The aim was to find, among 8 crystals that contain molybdenum, a crystal with a formation energy of −0.518 eV/atom within 0.040 eV/atom. Calculations used PBE in ABINIT, one candidate after another.

The candidates and their mean nearest-neighbour distance, taken from earlier calculations, are given below.

```
candidate,mean nearest-neighbour distance (Å)
MoSi2 (I4/mmm),2.605
Ta2MoB6 (R-3m),1.976
AgMo (CsCl type),2.790
WMo (CsCl type),2.747
MoSiC2 (P-4m2),1.947
TaMo2B6 (R-3m),1.956
WMoO6 (Fm-3m),1.908
HfTiMo2 (P2/m),2.723
```

For crystals that contain molybdenum, earlier results show that the formation energy is mostly higher where the mean nearest-neighbour distance is larger. The search made use of this.

WMo was calculated first. It gives −0.012 eV/atom. The result exceeds the target. MoSi2, with its smaller mean nearest-neighbour distance of 2.605 Å, gives −0.487 eV/atom. The result lies within the tolerance. This crystal is the one sought for a target of −0.518 eV/atom, found after two runs.